Screening of crystals of the CdI2 type by volume per atom

Among 11 crystals of the CdI2 type, the one with a volume per atom of 13.3 Å³, within 0.7 Å³, is sought. The volume per atom is calculated with PBE in the unnamed code for one candidate at a time. Before the search, the mean atomic mass of each candidate is already available, as shown in the following table.

| candidate | mean atomic mass (u) |
|---|---|
| CrO2 | 28 |
| TiTe2 | 101 |
| Si2B | 22 |
| PbF2 | 82 |
| Be2H | 6 |
| Li2Rh | 39 |
| Si2Ge | 43 |
| SbSe2 | 93 |
| Si2C | 23 |
| Zn2S | 54 |
| CdW2 | 160 |

In earlier results for crystals of the CdI2 type, the volume per atom is mostly larger when the mean atomic mass is higher. The selection of candidates is based on this.

For Li2Rh, the first candidate, the calculated volume per atom is 14.8 Å³. This result is above the target, so a crystal with a lower mean atomic mass is taken next: CrO2, whose mean atomic mass is 28 u. It gives 12.9 Å³. The search ends here, since this crystal reaches the target of 13.3 Å³ within the tolerance after two runs.